A target ionisation energy among films that contain aluminium

Which of 14 films that contain aluminium has an ionisation energy of 5.249 eV, within 0.080 eV? We calculated the ionisation energy one candidate at a time with PBEsol in Quantum ESPRESSO 7.5.

The band gap of every candidate is available from earlier calculations and is collected here.

| candidate | crystal structure | film | band gap (eV) |
|---|---|---|---|
| TaAlO4(010) | C2/c | 5.0 Å | 3.12 |
| Sc2Al2InN5(100) | C2/m | 8.8 Å | 0.27 |
| Al2Ga3Sb2As3(11-20) | R3m | 8.3 Å | 0.76 |
| AlIn2SbAs2(010) | Imm2 | 8.7 Å | 0.67 |
| AlIn4AsP4(11-20) | R3m | 8.3 Å | 1.26 |
| Al2Ga2AsP2Cl3(100) | – | 10 Å, As at the surface | 1.30 |
| AlTlAsP(11-20) | P3m1 | 6.2 Å | 0.76 |
| AlGa4As4P(100) | I-4m2 | 6.0 Å | 0.15 |
| AlP(110) | – | 10 Å, P at the surface | 0.91 |
| AlGa3O6(0001) | – | 9 Å, Al at the surface | 3.12 |
| AlInCO(11-20) | P3m1 | 3.4 Å | 0.47 |
| Al4GaP5(100) | I-4 | 8.6 Å | 0.64 |
| Al2GaAs2P(11-20) | P3m1 | 4.0 Å | 1.82 |
| Al4InAs2P3(100) | Imm2 | 4.0 Å | 1.75 |

In earlier results for films that contain aluminium, the ionisation energy was mostly higher where the band gap was larger. The search uses this as a guide.

The first candidate is TaAlO4(010), whose ionisation energy comes out as 6.784 eV. The result exceeds the target, so the next choice was AlIn4AsP4(11-20), with its smaller band gap of 1.26 eV. It gives 5.285 eV. With this the target of 5.249 eV is met within the tolerance, and this crystal is the answer.